# In search of the right biaxial strain in the (0001) plane: the mean nearest-neighbour distance of MgMoN2 (P6_3/mmc)

Calculations with PBEsol, performed in GPAW, are used to locate the biaxial strain in the (0001) plane at which MgMoN2 (P6_3/mmc) has a mean nearest-neighbour distance of 2.1161 Å, within 0.0020 Å. Within this study, a crystal can be computed at -1.5, 0, +1.5 and +3 % only.

A first calculation at +1.5 % yields 2.1322 Å.

It is well established that stretching a crystal usually moves its atoms apart. As the current result was too high, the setting -1.5 % was the sensible next choice, and it returned 2.1016 Å.

A linear estimate from the two most recent results points to roughly -0.1 %. The closest setting that can be used is 0 %, and it yields 2.1166 Å.

This meets the target within the tolerance, and three runs were needed in all.